This search covered 8 films that contain zinc and sought a surface energy of 0.616 J/m², within 0.030 J/m². Each candidate was calculated individually with MACE-MPA-0+D3(BJ) using MACE. Values of the mean nearest-neighbour distance from earlier calculations were available for all candidates and are given below.

| candidate | crystal structure | film | mean nearest-neighbour distance (Å) |
|---|---|---|---|
| ZnCdO2(11-20) | P3m1 | 5.2 Å | 1.99 |
| Zn4CdTeSe4(010) | Imm2 | 8.2 Å | 2.47 |
| ZnCdTe2(010) | Cm | 11.1 Å | 2.68 |
| ZnSe(11-20) | R3m | 8.0 Å | 2.41 |
| Mg5ZnO6(100) | C2/m | 19.2 Å | 2.10 |
| Mg3Zn2O5(110) | I4/mmm | 8.5 Å | 2.11 |
| Mg2ZnCdO4(11-20) | P3m1 | 8.4 Å | 1.97 |
| MgZn4O5(110) | I4/mmm | 4.3 Å | 2.13 |

The selection relied on a trend observed earlier for films that contain zinc: where the mean nearest-neighbour distance was larger, the surface energy was mostly lower.

First, 1.140 J/m² was obtained for Mg3Zn2O5(110). As the result was too high, Zn4CdTeSe4(010) followed, with a larger mean nearest-neighbour distance of 2.47 Å. It gave 0.481 J/m². From a straight line through the two latest results, the target was expected near a mean nearest-neighbour distance of 2.40 Å. We therefore calculated ZnSe(11-20), with 2.41 Å, and obtained 0.530 J/m². Since the value fell short of the target, the next candidate was chosen with a smaller mean nearest-neighbour distance. The calculation for MgZn4O5(110) (2.13 Å) yielded 1.045 J/m². The search terminated after four runs without identifying the wanted crystal. Its mean nearest-neighbour distance was constrained by the results and the guiding rule to lie between 2.13 Å and 2.41 Å, yet the untried candidates all lay outside this range. The result closest to it was 0.530 J/m², obtained for ZnSe(11-20).